**Finding the biaxial strain in the (001) plane at which Al3Cu4 (C2/m) reaches a target density**

To locate the biaxial strain in the (001) plane at which Al3Cu4 (C2/m) attains a density of 6.10 g/cm³ within 0.01 g/cm³, we performed PET-OMat-S calculations in UPET 0.3.1 at several settings. The setup permits computations at -2, -1, 0, +1 and +2 %, and no further settings are included in the series.

Starting at 0 %, we obtain 6.03 g/cm³. As the current result is too low and stretching a crystal usually lowers its density, the search continues on the side this indicates, with −1 %. That run gives 6.07 g/cm³. Drawing a straight line through the two most recent results, we estimate that the target is reached near −1.7 %. We therefore run at −2 %, the closest available setting, and obtain 6.10 g/cm³. Since this falls inside the tolerance, the search ends, after three runs in total.